## Selecting among crystals that contain titanium by their formation energy

The aim is to find, among 14 crystals that contain titanium, a crystal whose formation energy is -0.690 eV/atom to within 0.100 eV/atom. Candidates were calculated one after another using PBE in VASP.

The table below gives, for each candidate, the volume per atom obtained in earlier calculations.

| candidate | structure | volume per atom (Å³) |
|---|---|---|
| ZrHfTiNi3Sn3 | Cm | 18.7 |
| Sr2TiMoO6 | I4/m | 12.5 |
| TiWO4 | C2/m | 11.9 |
| Sr2TiNbO6 | Fm-3m | 12.8 |
| TiV2MoO8 | Cmmm | 10.6 |
| TiCr6Ge6 | P6/mmm | 13.8 |
| TiTa2Al9 | Fmmm | 15.9 |
| TiRu | CsCl type | 14.6 |
| TiAl2GaAs4 | P-4m2 | 24.0 |
| TiCo2Ag | P-6m2 | 14.0 |
| TiTaSi4 | Amm2 | 14.7 |
| TiIn | R-3m | 20.1 |
| TiTaAl2 | P4/mmm | 16.4 |
| TiO2 | Pbcn | 10.5 |

Earlier results for crystals that contain titanium show that those with a larger volume per atom mostly have a higher formation energy. This tendency guides the choice of the next candidate. The first candidate is TiAl2GaAs4, whose formation energy comes out as -0.350 eV/atom. The value lies above the target. TiIn, whose volume per atom is smaller at 20.1 Å³, is therefore calculated next and gives -0.001 eV/atom. Contrary to the rule of thumb, the result for TiIn moved away from the target, so the volume per atom is evidently not the only factor. The search continues. The next candidate is ZrHfTiNi3Sn3, selected for its smaller volume per atom of 18.7 Å³, since the previous value was too high. Its result is -0.610 eV/atom. Since the value is within the tolerance, this crystal is identified as the one sought, and no further candidates need to be examined.